Our target is a lattice parameter c of 5.915 Å for HfSiO4 (P-42_1m), with a tolerance of 0.002 Å. The quantity to vary is the pressure. Calculations are done with r2SCAN in VASP. Runs are possible only at the settings 0, 2.5, 5 and 10 GPa.

A first calculation at 0 GPa yields 5.957 Å. Physics helps here: pressure usually shortens the lattice parameters. The current value is too high. So we move to 2.5 GPa. Its result is 5.946 Å. We draw a straight line through the last two results. It meets the target near 9.5 GPa. We run at 10 GPa, the closest setting, and get 5.914 Å. We are done. The setting 10 GPa gives 5.914 Å, which meets the target of 5.915 Å. In total we needed three runs.